Among 13 crystals that contain fluorine, the task is to find one with a volume per atom of 14.14 Å³, within 0.20 Å³. Candidates were run with PBEsol in VASP, one by one. The table below gives the mean atomic mass of each candidate, which is known beforehand.

```
candidate                  mean atomic mass (u)
Ag2BrF (Amm2)                              78.7
ZnPtF6 (R-3)                               46.8
Tl3GeF7 (P4/mbm)                           74.4
Ge3SnF8 (C2)                               40.7
CrGaF5 (Immm)                              31.0
Al2InF9 (P-3m1)                            28.3
SrZnPF (P4/nmm)                            50.7
KNa2IrF6 (Fm-3m)                           39.1
Cd2HgF6 (Immm)                             59.9
KCoF3 (P4/mmm)                             31.0
TiClF3 (cubic perovskite)                  28.1
BaAlPO3F2 (P-62c)                          35.2
Na3In2F5 (I4/mmm)                          39.4
```

Earlier results for crystals that contain fluorine show that those with a higher mean atomic mass mostly have a larger volume per atom. This guides the choice of the next candidate.

The first candidate is SrZnPF, whose volume per atom comes out at 17.71 Å³. Above the target, so the search turns to a lower mean atomic mass. For TiClF3, with a mean atomic mass of 28.1 u, the result is 12.34 Å³. A straight line through the last two results puts the target at a mean atomic mass of about 35.7 u. Of the crystals left, BaAlPO3F2 comes nearest (35.2 u), and it gives 14.20 Å³. That matches the target of 14.14 Å³, and the search ends with this crystal.